### The volume per atom of MgZn2SeS2 (P3m1) as a function of biaxial strain in the (0001) plane, and where it hits the target

This search concerns MgZn2SeS2 (P3m1): which biaxial strain in the (0001) plane gives a volume per atom of 21.523 Å³, within 0.090 Å³? Each run is an LAK calculation in VASP. The settings available for the runs are -3, -1.5, 0, +1.5 and +3 %, and no others.

The first run, at 0 %, gives 22.226 Å³.

The current value is too high. From physics, stretching a crystal usually gives it more volume. That points us to -3 %, and the run gives 21.341 Å³.

Between -3 % and 0 % the value crosses the target, so we place the next run at -1.5 %. The result is 21.779 Å³.

Between the neighbouring settings -3 % and -1.5 % lies the target of 21.523 Å³, and neither result is within the tolerance. The nearest is -3 %, at 21.341 Å³. Linear interpolation between the two results places the target at roughly -2.4 %.